We ask at which biaxial strain in the (0001) plane the in-plane stress of Li3N (P6/mmm) reaches 1.6 GPa within 0.3 GPa, and answer this with PBEsol calculations in VASP 6.6.1. We compute this quantity only at -2, -1, +1 and +2 %.

At +2 %, the calculation yields 2.8 GPa. With the current value too high, we turn to -1 %, because more stretching needs more tensile stress. This run yields -1.7 GPa. Drawing a straight line through the two latest results places the target at about +1.2 %. At the nearest setting, +1 %, we find 1.5 GPa. With 1.5 GPa at +1 %, the result matches the target of 1.6 GPa, and the search takes three runs.